Ta (bcc): reaching a target bulk modulus by varying the share of Ta replaced by Nb

Here I looked for the share of Ta replaced by Nb that gives Ta (bcc) a bulk modulus of 177.3 GPa, allowing a deviation of 1.0 GPa. All runs used PET-OMAD-S in UPET 0.3.1. One thing to be aware of is that the setting cannot be varied freely. Runs are possible at 0, 25, 50, 75 and 100 % and at no other values.

I started at 25 %, which gives 168.6 GPa. Since the result falls short and one run says nothing about the direction, the next step is simply a test at 75 %. That gives 153.5 GPa. That was the wrong direction. On the other side, at 0 %, the value is 177.3 GPa. This result is within the tolerance, which ends the search.